Crystals of space group Pm with a given mean nearest-neighbour distance

Which of 14 crystals of space group Pm has a mean nearest-neighbour distance of 1.7730 Å, within 0.0300 Å? The mean nearest-neighbour distance is calculated with SevenNet-0 in SevenNet 0.13.0, one candidate at a time. For every candidate the mean atomic mass is available beforehand:

\begin{tabular}{lr}
\hline
candidate & mean atomic mass (u) \\
\hline
Fe2CoNiB4 & 34.1 \\
Zn3CdO4 & 46.6 \\
TaNbAsP & 94.9 \\
AlGa3As3N & 59.4 \\
Ni2PdIrGe4 & 88.3 \\
Ni4SiGe3 & 60.1 \\
Mg2AlGaIn2O8 & 35.9 \\
Al2InBN4 & 29.5 \\
Zr3HfSi4 & 70.6 \\
GeSn2N4 & 52.3 \\
BiSb3Te4Se2 & 124.3 \\
CsNaH2O2 & 31.7 \\
V2W2Si5Ge3 & 69.0 \\
CoNi2IrSi4 & 60.1 \\
\hline
\end{tabular}

Within crystals of space group Pm, earlier data link a higher mean atomic mass with a larger mean nearest-neighbour distance in most cases. This guides the choice, and the rule is not applied beyond crystals of space group Pm.

First candidate: Zn3CdO4, giving 2.0220 Å.

The next candidate, Al2InBN4, has a lower mean atomic mass of 29.5 u and gives 1.7734 Å.

This crystal is the one that was looked for. No further candidates are checked.